GeSe (Pnma): finding the share of Se replaced by S that gives the wanted band gap

Here we look for a share of Se replaced by S that brings the band gap of GeSe (Pnma) to 1.305 eV. The tolerance is 0.030 eV. The runs use HSE06 in PySCF. The geometry of each crystal was relaxed earlier, using rev-vdW-DF2. Keep the available settings in mind. They are 0, 25, 50, 75 and 100 %, and nothing in between.

We start at 100 %. The result is 1.716 eV.

Since the first setting was at the end of the list and gave a value that is too high, the remaining settings all lie on one side. We take 75 %. The result is 1.554 eV.

A straight line through the last two runs reaches the target at about 37 %. The nearest available setting is 25 %. It gives 1.322 eV.

That falls within the tolerance. We are done after three runs.